The density of Ni3PdSi3Ge (Pm) should come to 7.009 g/cm³, within 0.007 g/cm³. The question is which biaxial strain in the (100) plane achieves this, and PET-OMat-S calculations in UPET settle it. Runs were possible at a fixed set of values, namely -2.25, -1.5, -0.75 and 0 %.

A first run at 0 % returns 6.875 g/cm³.

A known effect guides the next step: stretching a crystal usually lowers its density. The value so far is too low. So the search moves to -0.75 %. That run gives 6.918 g/cm³.

A linear estimate from the last two runs puts the target near -2.34 %. We run at -2.25 %, the nearest setting. The result is 7.011 g/cm³.

This meets the target closely enough, and the search ends.